I searched for the biaxial strain in the (001) plane that gave Al3Ga3Ni2Pt2 (Pm) a volume per atom of 15.6 Å³ within 0.1 Å³, calculating each setting with PBE in VASP 6.6.1. I was limited to runs at -1.5, 0, +1.5 and +3 %, so no intermediate settings were tried.

Starting at 0 %, I got 15.3 Å³. With the result too low, I used the fact that stretching a crystal usually gives it more volume to pick the side of the next step. +1.5 % gave 15.6 Å³. At +1.5 % the result was 15.6 Å³, which met the target of 15.6 Å³. That made two runs altogether.